For BaSr2Nb3O9 (P4/mmm), the biaxial strain in the (110) plane is varied until the volume per atom equals 14.08 Å³ within 0.02 Å³. All runs use PBE in SIESTA 5.4.2. Only the settings 0, +0.8, +1.6 and +2.4 % can be used for runs.

At 0 %, the first result is 13.68 Å³. The value so far is too low. Since stretching a crystal usually gives it more volume, +0.8 % was run next. It gave 13.81 Å³. A straight line through the last two runs reaches the target at about +2.46 %. The nearest available setting, +2.4 %, gives 14.08 Å³. This is within the tolerance of the target, and the search ends.